Among 10 crystals with the wurtzite structure, one is sought whose minimum direct gap equals 5.0 eV to within 0.1 eV. Calculations with LAK in VASP 6.6.1 are made for a single candidate at a time. The crystal structures were relaxed beforehand with PBEsol, a different method from the one used for the values here. The search is guided by the mean atomic mass, which is already known for all candidates:

```
candidate  mean atomic mass (u)
ZnS                        48.7
ZnSe                       72.2
InAs                       94.9
MgO                        20.2
CdTe                      120.0
BeTe                       68.3
SiC                        20.0
GaN                        41.9
AlN                        20.5
AlSb                       74.4
```

Previous results show a tendency, within crystals with the wurtzite structure, for a higher mean atomic mass to go with a smaller minimum direct gap. This informs the order in which candidates are examined.

ZnSe is taken first, and its minimum direct gap is 2.5 eV. With the value below the target, a candidate with a lower mean atomic mass is needed, and SiC (20.0 u) gives 4.9 eV. This is the crystal that was sought, and the search ends here.